# Screening crystals that contain zirconium for a chosen minimum direct gap

Goal: among 11 crystals that contain zirconium, find one whose minimum direct gap is 4.5 eV within 0.1 eV. Calculations use optB88-vdW in CP2K 2026.2, one crystal at a time.

We already have the mean nearest-neighbour distance of every candidate from earlier calculations. The table shows them.

| candidate | mean nearest-neighbour distance (Å) |
|---|---|
| ZrCl4 (P2/c) | 2.398 |
| ZrGeN2 (R-3m) | 2.313 |
| ZrO2 (fluorite) | 2.218 |
| ZrRuN2 (R-3m) | 2.205 |
| BaZrS3 (P3m1) | 2.697 |
| ZrHfSe4 (P-3m1) | 2.695 |
| ZrPtS4 (C2/m) | 2.472 |
| ZrHf3O8 (Cmmm) | 2.183 |
| ZrHfO4 (R-3m) | 2.186 |
| ZrHfTi2S8 (P3m1) | 2.503 |
| ZrHf3O8 (Amm2) | 2.059 |

Earlier results for crystals that contain zirconium show that a larger mean nearest-neighbour distance mostly goes with a smaller minimum direct gap. This guides the choice.

For ZrPtS4, the first candidate, the minimum direct gap is 0.7 eV. Since the result is too low, the next candidate has a smaller mean nearest-neighbour distance: ZrHf3O8 (Amm2), at 2.059 Å, giving 4.5 eV. This is the crystal we wanted. We stop here.